Biaxial strain in the (001) plane required for a target band gap in SiGeO4 (Cmmm)

The aim is to find the biaxial strain in the (001) plane at which the band gap of SiGeO4 (Cmmm) reaches 2.369 eV, within 0.020 eV. This is determined from PBE+D3 calculations in CP2K. The available settings are limited to -1.5, 0, +1.5 and +3 %.

Starting at 0 %, the result is 2.530 eV. The value is too high. A single run gives no direction, so a second run follows at +3 %, giving 2.247 eV. Fitting a straight line to the last two results puts the target near +1.7 %. The run is made at +1.5 %, the nearest available setting, giving 2.374 eV. This meets the target within the tolerance. The search ends after three runs.